# The minimum direct gap of CdZnS2 (P3m1) as a function of strain along [0001] under uniaxial stress

This search seeks the strain along [0001] under uniaxial stress for which CdZnS2 (P3m1) has a minimum direct gap of 1.41 eV, with a tolerance of 0.01 eV. Each run is a PBEsol calculation performed in FLEUR MaX-R8.1. Calculations are available only at the following settings: -3.6, -2.4, -1.2 and 0 %.

The first run, at 0 %, gives 1.32 eV. The initial calculation was made at an extreme setting and produced a value below the target. This leaves only settings on one side, and the search proceeds to -2.4 %, for which the result is 1.41 eV. This is within the tolerance around the target, and no further runs are needed. The search required two runs in total.